The question is which of 14 films that contain zirconium has an electron affinity of 2.51 eV. A tolerance of 0.10 eV is allowed. Each candidate is calculated one at a time with PBEsol in Quantum ESPRESSO. From earlier calculations we have the following band gaps.

```
candidate       crystal structure                   film  band gap (eV)
Sr2ZrTiO6(100)               I4/m                 11.2 Å          3.020
ZrZnO3(11-20)                 R3c                  5.3 Å          2.946
ZrS2(010)                  P2_1/c                 12.7 Å          0.715
ZrTiO4(100)                  C2/m                  5.1 Å          2.333
MgZr2O5(001)                 Cmcm                 10.4 Å          3.802
Li2ZrF6(10-10)              P-31m                 17.2 Å          6.791
Cs2ZrI6(111)                Fm-3m                 20.0 Å          1.738
ZrTiPb2O6(010)               Amm2                 16.0 Å          2.391
ZrSiC2(11-20)                 R3m                  6.6 Å          0.749
Zr3S2O4(100)                    –  8 Å, S at the surface          1.328
BaSrZr2O6(100)              I-42m                  5.8 Å          3.727
ZrGeO4(010)                  Cmmm                 13.4 Å          1.221
ZrHfO4(010)                  Pmmn                  3.6 Å          3.655
SrZrO3(001)                  Pnma                 11.5 Å          3.779
```

For films that contain zirconium, band gaps and electron affinities mostly move in opposite directions in earlier results. So a larger band gap points to a smaller electron affinity. The choice follows this rule. We start with Li2ZrF6(10-10). The result is 2.03 eV. The value falls short of the target. We pick a smaller band gap. MgZr2O5(001) has 3.802 eV and yields 1.60 eV. MgZr2O5(001) breaks the rule of thumb. Its result moved away from the target. The band gap does not settle the matter alone. We keep searching. Since the value is too low, I chose ZrZnO3(11-20), with a band gap of 2.946 eV, which is smaller. The result is 3.69 eV. A straight line through the last two results puts the target at a band gap of about 3.429 eV. Among those left, ZrHfO4(010) comes nearest, at 3.655 eV. It gives 2.47 eV. That is the crystal we wanted. The search took four runs.